Calculations with PET-OMat-S in UPET 0.3.1 are used to find the strain along [100] under uniaxial stress at which the density of CuAgAu2Sn2 (Immm) equals 11.173 g/cm³ to within 0.005 g/cm³. Within this work, runs are possible at -2, -1, 0, +1 and +2 % and at no other settings.

First, 0 % is tried, giving 11.204 g/cm³. It is known that stretching a crystal usually lowers its density. With the present value too high, the next run therefore uses +1 %, which yields 11.175 g/cm³. Since this result is close enough to the target of 11.173 g/cm³, the search ends.